**Searching crystals that contain titanium for a target formation energy**

Using UPET with PET-MAD-S 1.6, we go through 12 crystals that contain titanium, one at a time, to find a formation energy of -0.803 eV/atom within 0.070 eV/atom.

From earlier calculations we already know the mean nearest-neighbour distance of each candidate:

```
candidate	structure	mean nearest-neighbour distance (Å)
TiPdGe	P-62m	2.556
Ti2AlC	P6_3/mmc	2.300
Ti4VN5	Immm	2.096
TiNbSi3Ge	C222	2.564
Ti3Cu	Pm-3n	2.559
HfTiN2	P-3m1	2.188
Ti3WSi4	Pm	2.452
TiMo	Cmmm	2.676
Zr2HfTiS8	C222	2.468
Ti4InSnC2	P-6m2	2.346
Zr2Ti3	Cm	2.923
Ti4AlBiC2	P-6m2	2.341
```

Earlier results for crystals that contain titanium show that those with a larger mean nearest-neighbour distance mostly have a higher formation energy. We use this to guide the choice.

First up is Ti4AlBiC2. Its formation energy is -0.714 eV/atom.

Since the result is above the target, we pick a crystal with a smaller mean nearest-neighbour distance, namely Ti2AlC (2.300 Å). It gives -0.828 eV/atom.

That lies close enough to -0.803 eV/atom, so this is the crystal the search was meant to find.